Question: at what pressure does the density of ScAl3N4 (P3m1) reach 3.58 g/cm³, within 0.01 g/cm³? I answered this with PBEsol calculations in VASP. There are no runs outside 0, 4, 8 and 16 GPa, so intermediate settings cannot be checked.

At 0 GPa the result is 3.33 g/cm³. The value so far is too low. Since pressure raises the density, the next setting to try is 8 GPa, which gives 3.46 g/cm³. A straight-line estimate through the last two runs gives about 15.4 GPa. Running the nearest setting, 16 GPa, yields 3.59 g/cm³. That is close enough to 3.58 g/cm³ to be within the tolerance, so no further runs are needed.